This record asks which of 9 crystals that contain oxygen has an effective electron mass of 0.213 mₑ, to within 0.020 mₑ. The effective electron mass is calculated for one candidate at a time with PW91 in GPAW. The crystal structures had been relaxed beforehand with PBEsol, not with the method used for these calculations. The table below lists the minimum direct gap of each candidate, taken from earlier calculations.

| candidate | minimum direct gap (eV) |
|---|---|
| GeSn3O8 (P-4m2) | 1.397 |
| ScAl2BiO6 (R32) | 2.527 |
| Li2NbBiO6 (R3) | 1.690 |
| Li4TeO5 (P-1) | 3.075 |
| SiTe2O6 (P2_1/c) | 3.575 |
| Hf3TiO8 (C222) | 3.095 |
| SnSiO4 (P2_1) | 3.203 |
| Si3GeO8 (C2) | 4.905 |
| SnTe2O6 (P2_1/c) | 3.838 |

Earlier work on crystals that contain oxygen suggests that their minimum direct gaps and effective electron masses mostly rise together, a larger minimum direct gap going with a larger effective electron mass. That guided the selection here.

1. SnSiO4 is calculated first and gives 0.600 mₑ.
2. As the result exceeds the target, the next candidate has a smaller minimum direct gap. Li2NbBiO6 (1.690 eV) yields 0.648 mₑ.
3. The rule of thumb fails for Li2NbBiO6: its result is further from the target than before. Minimum direct gap therefore cannot be the only factor, and the search continues. With the result too high, the next choice is GeSn3O8, which has a smaller minimum direct gap (1.397 eV). The calculation gives 0.221 mₑ.

This crystal is therefore the one sought, and the search ends here.